The band gap of AlF3 (ReO3 type) should come to 4.4 eV (tolerance 0.2 eV). The share of Al replaced by Ga is varied, and each setting is calculated with PBE+D3(BJ) in CP2K 2026.2. Structures used here were first relaxed at the PBEsol level. Calculations are limited to 0, 25, 50, 75 and 100 %.

Starting at 25 %, the calculation gives 6.1 eV.

The value is above the target. To learn the direction, 0 % is tried next and gives 7.5 eV.

Drawing a straight line through the two latest results points to roughly 55 %. At 50 %, the nearest setting, the value is 5.2 eV.

The last two runs, joined by a straight line, put the target near 67 %. Next is 75 %, the nearest available, with 4.5 eV.

This meets the target of 4.4 eV. Search ends.